**Screening films that contain lead for a target electron affinity**

Among 12 films that contain lead, the search looks for an electron affinity of 1.384 eV, within 0.200 eV. Each candidate is calculated in turn with PBE in Quantum ESPRESSO 7.5.

Candidates and their band gap, known from earlier calculations:

```json
[
  {"candidate": "Sn2Pb3S5(010)", "crystal structure": "C2/m", "film": "4.2 Å", "band gap (eV)": 1.6},
  {"candidate": "SiPbC2(11-20)", "crystal structure": "R3m", "film": "6.8 Å", "band gap (eV)": 0.2},
  {"candidate": "Si5PbC6(10-10)", "crystal structure": "P31m", "film": "4.8 Å", "band gap (eV)": 0.2},
  {"candidate": "SnPbTe2(110)", "crystal structure": "P4/mmm", "film": "16.2 Å", "band gap (eV)": 0.3},
  {"candidate": "Pb2O3(010)", "crystal structure": "P2_1/c", "film": "8.6 Å", "band gap (eV)": 1.0},
  {"candidate": "Si3Pb2C5(100)", "crystal structure": "C2", "film": "15.0 Å", "band gap (eV)": 0.9},
  {"candidate": "K2Si2Pb2O7(10-10)", "crystal structure": "P-3", "film": "5.0 Å", "band gap (eV)": 3.2},
  {"candidate": "Sn3PbO8(010)", "crystal structure": "Cmmm", "film": "10.4 Å", "band gap (eV)": 0.3},
  {"candidate": "GePbO4(010)", "crystal structure": "Cmmm", "film": "6.9 Å", "band gap (eV)": 0.4},
  {"candidate": "Pb3Te2S(10-10)", "crystal structure": "P-3m1", "film": "11.7 Å", "band gap (eV)": 0.4},
  {"candidate": "PbF2(010)", "crystal structure": "Pnma", "film": "7.8 Å", "band gap (eV)": 4.4},
  {"candidate": "Pb5TeS4(010)", "crystal structure": "C2/m", "film": "4.3 Å", "band gap (eV)": 1.6}
]
```

Guide for films that contain lead, from earlier results: a larger band gap mostly comes with a smaller electron affinity. The first candidate is SiPbC2(11-20). Its electron affinity comes out at 3.621 eV. Too high, so next is Sn2Pb3S5(010), with its larger band gap (1.6 eV). It comes out at 3.205 eV. The result exceeds the target, so the search moves to a larger band gap: K2Si2Pb2O7(10-10) (3.2 eV) yields 1.510 eV. The match to 1.384 eV identifies this crystal as the one sought. Three runs were made in all.